This search looks for the pressure at which the density of MgO (P6_3/mmc) equals 3.25 g/cm³, with a tolerance of 0.02 g/cm³. The calculations are done with SevenNet-0 in SevenNet 0.13.0. No setting other than 0, 4, 8, 12 and 16 GPa is available for a run.

A first calculation at 4 GPa yields 3.03 g/cm³.

So far the result is too low. It is known that pressure raises the density. The search therefore moves to 8 GPa, which gives 3.12 g/cm³.

A linear estimate from the last two results puts the target near 13.8 GPa. The closest setting available, 12 GPa, gives 3.19 g/cm³.

A straight line through the last two runs reaches the target at about 15.4 GPa. The nearest available setting is 16 GPa, which gives 3.26 g/cm³.

This is within the tolerance, and the search ends.

All runs are collected in the following table, in chronological order.

```json
[
  {"pressure (GPa)": 4, "density (g/cm³)": 3.03},
  {"pressure (GPa)": 8, "density (g/cm³)": 3.12},
  {"pressure (GPa)": 12, "density (g/cm³)": 3.19},
  {"pressure (GPa)": 16, "density (g/cm³)": 3.26}
]
```